Selection by band gap within a set of crystals that contain rubidium

The goal is to find, among 10 crystals that contain rubidium, a crystal with a band gap of 1.8 eV. A deviation of 0.2 eV is accepted. The band gap of each candidate is computed separately with vdW-DF-cx in SIESTA 5.4.2. The crystal structures were relaxed beforehand with PBE. For every candidate, the mean atomic mass is known in advance. It is listed below.

| candidate | structure | mean atomic mass (u) |
|---|---|---|
| RbNa3Mg4F12 | Im-3m | 24 |
| CsRbSn2Br6 | P4/mmm | 94 |
| CsRbGe2Br6 | P4/mmm | 84 |
| Rb3NaMg4F12 | Im-3m | 30 |
| CsRbPb2Br6 | P4/mmm | 111 |
| CsRbICl | R3m | 95 |
| RbMgF3 | cubic perovskite | 33 |
| RbAlO2 | Fd-3m | 36 |
| RbKLa2Te4 | C2/m | 114 |
| RbNaMg2F6 | P4/mmm | 27 |

For crystals that contain rubidium, earlier results link the mean atomic mass and the band gap. Where the mean atomic mass is higher, the band gap is mostly smaller. This guides the selection.

The search begins with RbNaMg2F6, which gives a band gap of 6.5 eV. This is too high. A crystal with a higher mean atomic mass is next: CsRbICl, with 95 u. It gives 4.0 eV. The target is lower than this result. A candidate with a higher mean atomic mass is therefore chosen. RbKLa2Te4, at 114 u, gives 1.6 eV. This matches the target of 1.8 eV within the tolerance. It is the crystal that was sought.